For VWSi4 (Cmmm), we look for the strain along [100] under uniaxial stress at which the volume per atom comes to 13.080 Å³, allowing 0.009 Å³ either way. We use PET-OMAD-S in UPET for each calculation. The available settings are -1, -0.5, 0, +0.5 and +1 %, and runs can only be done at these values.

At 0 %, the first calculation gives 12.984 Å³. Our result is too low, so we need to move the setting. We know that stretching a crystal usually gives it more volume. That points us to +0.5 %, which gives 13.031 Å³. With a straight line through the two latest results, we expect the target near +1.02 %. The nearest setting we have is +1 %, and there we get 13.079 Å³. Good, that lies within the tolerance of the target value. The search ends here.